At which strain along [100] under uniaxial stress does the mean nearest-neighbour distance of RbLiF2 (C2/c) reach 2.0729 Å, within 0.0005 Å? Calculations with PET-MAD-S 1.6 in UPET answer this. The possible settings are -1, 0, +1 and +2 %. Values between them were not calculated.

The first run, at 0 %, gives 2.0711 Å. So far the value was too low. The search moved to +2 % because stretching a crystal usually moves its atoms apart. This run gave 2.0746 Å.

The last two runs define a straight line. It meets the target at about +1.0 %. The next run is at +1 %, the nearest setting. The result is 2.0726 Å. This is close enough to the target. The search took three runs in all.